Among 12 crystals that contain barium, I searched for a formation energy of −0.405 eV/atom within 0.100 eV/atom, running PBE in VASP for one candidate at a time.

The mean nearest-neighbour distance of each candidate is known from earlier calculations:

| candidate | structure | mean nearest-neighbour distance (Å) |
|---|---|---|
| BaGa2B2 | I4/mmm | 2.4697 |
| BaSrZr2O6 | Pmm2 | 2.2417 |
| BaZnSeO | Pm | 2.2813 |
| Ba2ZrO4 | I4/mmm | 2.2788 |
| BaSrCuTeO2 | P4/mmm | 2.5145 |
| Ba2NbFeO6 | Amm2 | 2.1451 |
| Ba2Ca2LiMg3Zn4 | Pm | 3.0644 |
| BaNaAl8 | Cmmm | 2.8245 |
| BaSc2B2O7 | R32 | 1.6297 |
| BaHfGe | P4/nmm | 3.0151 |
| BaSrZr2O6 | Imm2 | 2.2187 |
| Ba4TaGaO8 | C2/m | 2.2301 |

For crystals that contain barium, previous results show a trend: larger mean nearest-neighbour distance, mostly higher formation energy. The choice of candidates follows it.

1. First candidate: Ba2Ca2LiMg3Zn4, with a formation energy of −0.121 eV/atom.
2. Above target, so the next candidate has a smaller mean nearest-neighbour distance: BaHfGe at 3.0151 Å. It gives −0.415 eV/atom.

This crystal meets the target within the tolerance. Total: two runs.